# Search for a given effective electron mass among crystals of three elements

The question was which of 9 crystals of three elements had an effective electron mass of 0.37 mₑ, within 0.02 mₑ. The effective electron mass was calculated for one candidate at a time with rSCAN in GPAW. Before these calculations, all structures had been relaxed with r2SCAN+D3(BJ). The following table lists the minimum direct gap of every candidate, as obtained in earlier calculations.

<table>
<tr><th>candidate</th><th>minimum direct gap (eV)</th></tr>
<tr><td>Al2TeSe (R3m)</td><td>1.79</td></tr>
<tr><td>Mo2Se3S (P3m1)</td><td>1.17</td></tr>
<tr><td>ScAlSe3 (P3m1)</td><td>1.80</td></tr>
<tr><td>Al2TeSe (P-6m2)</td><td>1.62</td></tr>
<tr><td>In2TeSe (P6_3mc)</td><td>0.54</td></tr>
<tr><td>Ga2TeSe (P-6m2)</td><td>0.47</td></tr>
<tr><td>In2TeSe (R3m)</td><td>0.53</td></tr>
<tr><td>BiClO (P4/nmm)</td><td>3.43</td></tr>
<tr><td>Ga2TeSe (R3m)</td><td>0.88</td></tr>
</table>

For crystals of three elements, earlier results indicated that the effective electron mass was mostly larger where the minimum direct gap was larger. This rule guided the search.

1. First, Ga2TeSe (R3m) was taken, giving an effective electron mass of 0.14 mₑ.
2. Since the value fell short of the target, the next candidate was Al2TeSe (R3m), with a larger minimum direct gap of 1.79 eV. Its result was 0.39 mₑ.

This was the crystal sought, and the search ended after two runs.